**Finding the pressure that gives GeO2 (rutile) a chosen mean nearest-neighbour distance**

The question here is at which pressure the mean nearest-neighbour distance of GeO2 (rutile) reaches 1.8612 Å, to within 0.0020 Å. We answer it with rigid-ion Morse calculations in LAMMPS 22 Jul 2025. The calculations can only be run at the following settings: 0, 3, 6, 9 and 12 GPa.

At 6 GPa, the starting point, the calculation yields 1.8776 Å. The result so far is too high. Since pressure usually brings the atoms closer together, the next setting should lie on the side that corrects this, so we ran 12 GPa, which gave 1.8616 Å. This result meets the target within the tolerance, so we stopped the search at this point.